**Searching among crystals that contain tantalum for a crystal with a set shear modulus**

Using PET-OMat-S in UPET, I calculate the shear modulus of 11 crystals that contain tantalum one at a time until one reaches 104.4 GPa within 5.0 GPa.

Earlier calculations provide the formation energy for all candidates, as follows.

| candidate | structure | formation energy (eV/atom) |
|---|---|---|
| Ta2VC3 | I4/mmm | −0.562 |
| TaVC2 | P-6m2 | −0.376 |
| TaCrN2 | P-6m2 | −0.768 |
| Ta2W3MoN6 | P3m1 | −0.346 |
| Ta2NbSi2Ge4 | C222 | −0.326 |
| TaNbP2 | Fmm2 | −0.956 |
| TaGaCd2As4 | Pmm2 | −0.041 |
| TaMo7 | P2/m | −0.049 |
| TiTaRu2 | Heusler | −0.538 |
| Ta2WN3 | P-6 | −0.818 |
| TaNb2C3 | Amm2 | −0.168 |

For crystals that contain tantalum, earlier results link a higher formation energy to a lower value of shear modulus in most cases. I pick candidates with this in mind. For TaGaCd2As4, the first candidate, the shear modulus comes out as 13.8 GPa. Below the target. A crystal with a lower formation energy comes next, Ta2VC3 with −0.562 eV/atom, giving 186.5 GPa. From the last two results, a linear estimate puts the target at a formation energy of about −0.314 eV/atom. Among the remaining crystals, Ta2NbSi2Ge4 is closest with −0.326 eV/atom. It gives 104.5 GPa. With this crystal the search is complete after three runs.